# Finding the share of W replaced by Bi that gives TiTaW2 (P2/m) a chosen lattice parameter a

Using PBEsol in the unnamed plane-wave code, we look for the share of W replaced by Bi that brings the lattice parameter a of TiTaW2 (P2/m) to 2.7861 Å, within 0.0030 Å. You may choose only among 0, 6.25, 12.5 and 25 %, since no other settings can be run.

The first run, at 25 %, gives 2.8425 Å. The first run was made at an extreme setting, and the result was above the target. This leaves settings on one side only. We therefore try 12.5 % next and obtain 2.8030 Å.

If we draw a straight line through the last two results, it meets the target at roughly 7.2 %. We use the closest setting, 6.25 %, and obtain 2.7872 Å. That is close enough to 2.7861 Å, and no further runs are needed.